The share of Ni replaced by Pt needed for a target lattice parameter c in Ni8Si7Ge (Pm)

Goal: find the share of Ni replaced by Pt that brings the lattice parameter c of Ni8Si7Ge (Pm) to 11.2270 Å, give or take 0.0400 Å. Method: r2SCAN, code: the unnamed code. The setup allows runs at 0, 37.5, 62.5, 87.5 and 100 % and at nothing in between.

We start at 87.5 % and get 11.9158 Å. Above target. To learn which way the value moves, we run at 100 % as well and obtain 11.9805 Å. We moved in the wrong direction. The next run is at 62.5 %, on the other side, and gives 11.7723 Å. We moved in the right direction, just not far enough. The next run is at 0 %, further on, and gives 11.2104 Å. That meets the target of 11.2270 Å within the tolerance, so no further runs are needed. Interpolation between our runs puts the exact value of 11.2270 Å at roughly 1.8 %.